**Which of the sheets that contain tin meets the minimum direct gap target**

The question is which of 11 sheets that contain tin reaches a minimum direct gap of 1.6 eV, within 0.1 eV. Candidates are calculated one after another using LDA in GPAW. From earlier calculations, mean nearest-neighbour distance for each candidate is as follows.

```
candidate                   form  mean nearest-neighbour distance (Å)
ScSnBiSe4           single layer                                 2.77
Zr2PtSnS8           single layer                                 2.44
SnTe                single layer                                 2.87
SnBiSbSe4           single layer                                 2.85
SnS2       turned 180°, S over S                                 2.55
SnBiSbS4            single layer                                 2.73
Sn2TeSe             single layer                                 2.77
ZrSn2Se6            single layer                                 2.67
CaSnI2F2            single layer                                 2.64
HfSnS4              single layer                                 2.52
GeSnTe2             single layer                                 2.77
```

Among sheets that contain tin, a larger mean nearest-neighbour distance has mostly gone with a smaller minimum direct gap in earlier results, so that guides which candidate to try.

The search begins with GeSnTe2, whose minimum direct gap is 0.7 eV.

To raise the result, the next crystal has a smaller mean nearest-neighbour distance: SnS2, at 2.55 Å. Its calculation gives 1.6 eV.

This is the crystal sought, and the search ends.